The density of Ba3Ti2SnO9 (P4/mmm) is calculated at several values of pressure with PET-OMat-S in UPET, until it reaches 6.469 g/cm³ to within 0.030 g/cm³. Results can only be obtained for 0, 4, 8 and 16 GPa.

The search begins at 0 GPa, which gives 6.248 g/cm³. At this stage the result is too low. It is known that pressure raises the density, so the search moved to 8 GPa, which gave 6.551 g/cm³. On a linear estimate from the two latest runs, the target lies near 5.8 GPa. The nearest setting is 4 GPa, giving 6.406 g/cm³. The target of 6.469 g/cm³ falls between the results of two adjacent settings, 4 GPa and 8 GPa, and no available setting lies between these. Neither result is within the tolerance. The best available is 4 GPa, giving 6.406 g/cm³, and a straight-line estimate places the target near 5.7 GPa.